Among 11 crystals of space group R3m, the aim is to find one whose shear modulus equals 17.31 GPa to within 4.00 GPa. Candidates are calculated one after another with MACE-MPA-0+D3(BJ) in MACE. The following table reports the mean nearest-neighbour distance of each candidate from earlier calculations.

```
candidate   mean nearest-neighbour distance (Å)
Sn4SeS7                                   2.584
In2AsP                                    2.580
Cd3Hg2SeS4                                2.557
In2SeS                                    2.599
Sc2Al2InN5                                2.155
ZnSnSe2                                   2.550
Y2ScInN4                                  2.350
ZnHgSe2                                   2.512
AgBiSbI                                   2.945
AgBiPI                                    2.814
AgBiAsI                                   2.887
```

For crystals of space group R3m, earlier results indicate that the mean nearest-neighbour distance and the shear modulus mostly move in opposite directions: a larger mean nearest-neighbour distance tends to accompany a smaller value of shear modulus. The choice of candidates follows this.

For Sn4SeS7, the first candidate, the calculation gives 29.11 GPa. Too high a value calls for a larger mean nearest-neighbour distance, so In2SeS (2.599 Å) follows. It gives 15.44 GPa. The crystal therefore meets the requirement, and no further candidate is examined.